Runs with MACE-MPA-0 in MACE are used to pin down the strain along [001] under uniaxial stress at which the mean nearest-neighbour distance of Ba2Sn (Pnma) equals 3.596 Å, to within 0.003 Å. The set-up allows 0, +1.5, +3 and +4.5 % only, so any answer has to come from one of these.

Starting at 0 %, the result is 3.550 Å. Current result too low. Physically, stretching a crystal usually moves its atoms apart. That points towards +1.5 %, which returns 3.579 Å. The last two runs, joined by a straight line, point to roughly +2.4 %. Running at +3 %, the nearest available, gives 3.597 Å. Inside the tolerance, so no further runs are needed. Three runs in all.

For the record, every run described above, oldest first:

```
strain (%)  mean nearest-neighbour distance (Å)
0                                         3.550
1.5                                       3.579
3                                         3.597
```